Our aim was to locate the strain along [100] under uniaxial stress at which Gd2AuSn4 (P-4m2) has a uniaxial stress of 1.3 GPa, allowing a deviation of 0.1 GPa, and we did this through a series of PBEsol calculations in VASP 6.6.1. Our runs are restricted to -2.4, -1.2, +1.2 and +2.4 %, which means any answer must come from among these points.

The first run, at -1.2 %, gave -0.7 GPa.

Since more stretching needs more tensile stress, and the value found so far was too low, the search shifted to +1.2 %, where the result was 0.6 GPa.

A straight line through the last two runs reaches the target at about +2.5 %. The nearest available setting is +2.4 %, and the run there gave 1.3 GPa.

That is close enough to the target of 1.3 GPa, and no further runs were needed.